The question for this part of the work was which of 8 films with (100) faces reaches an ionisation energy of 6.43 eV, within 0.03 eV. We answered it with HISS calculations in the unnamed code, one candidate after another. We took the crystal structures as relaxed earlier with HSE06. Earlier calculations have already given the band gap for every candidate, and these values are collected in the following table.

```
candidate       crystal structure    film  band gap (eV)
Mg2CdSeS2(100)             Cmc2_1  12.3 Å          4.017
Ga2O3(100)                   Pbcn  14.7 Å          5.106
BeAg2SnS4(100)                I-4   5.6 Å          3.194
Ba2HfSe4(100)              I4/mmm   5.1 Å          2.780
Ag2SiSe3(100)              Cmc2_1   6.0 Å          2.895
Zn2GaNO2(100)              Cmc2_1   4.8 Å          3.754
SrAlGaSe4(100)             P4/nbm  11.5 Å          3.482
TaZn2N3(100)               Cmc2_1   9.7 Å          4.001
```

Among films with (100) faces, a larger band gap has generally gone together with a higher ionisation energy in earlier results, so the search was steered accordingly.

1. For SrAlGaSe4(100), the first candidate, the ionisation energy turned out to be 7.00 eV.
2. Since the value lay above the target, the next candidate was Ag2SiSe3(100), which has a smaller band gap of 2.895 eV, and its calculation returned 6.33 eV.
3. That was lower than wanted, so the search continued with BeAg2SnS4(100), which has a larger band gap at 3.194 eV. Its result was 6.45 eV.

That matches the target of 6.43 eV, and the search was complete.